Search over 12 single layers for an ionisation energy of 4.35 eV, within 0.06 eV. One MS2 calculation per candidate, run in GPAW. Geometry relaxation was done separately, with rev-vdW-DF2. The candidates and their band gaps, as found in earlier calculations, are as follows.

| candidate | band gap (eV) |
|---|---|
| GeSnSe2 | 0.8 |
| GeSnO2 | 1.8 |
| GeSnS2 | 1.0 |
| MoTe2 | 1.1 |
| Pb2TeSe | 0.9 |
| GeSnTe2 | 0.7 |
| BP | 1.2 |
| Ge2TeSe | 0.6 |
| BN | 4.9 |
| Ge2SeS | 1.4 |
| Al2Ge2S5 | 0.2 |
| Sn2TeSe | 0.4 |

For single layers, earlier results link band gap and ionisation energy: where the band gap is larger, the ionisation energy is mostly higher as well. This sets the order of the search. First candidate: GeSnTe2, ionisation energy 4.53 eV. Too high, so a crystal with a smaller band gap is next: Sn2TeSe (band gap 0.4 eV). It gives 4.05 eV. Drawing a straight line through the last two results gives about 0.6 eV for the band gap. Of those left, Ge2TeSe (0.6 eV) is nearest: 4.35 eV. This crystal meets the target within the tolerance. The search stops here.